At which strain along [010] under uniaxial stress does the volume per atom of ZrS3 (P2_1/m) reach 20.881 Å³, give or take 0.030 Å³? Calculations with r2SCAN+D3(BJ) in the unnamed plane-wave code can answer that. Only -3, -1.5, 0, +1.5 and +3 % are available as settings for the runs.

A first calculation at +1.5 % yields 20.964 Å³.

Physics gives a clear hint here, since stretching a crystal usually gives it more volume. As the value so far is too high, the next step is 0 %, which yields 20.812 Å³.

Neither 0 % nor +1.5 % works. These neighbouring settings give results on either side of the target of 20.881 Å³, but both fall outside the tolerance. The best we can do is 0 %, which gives 20.812 Å³, while a straight line between the two results crosses the target at about +0.7 %.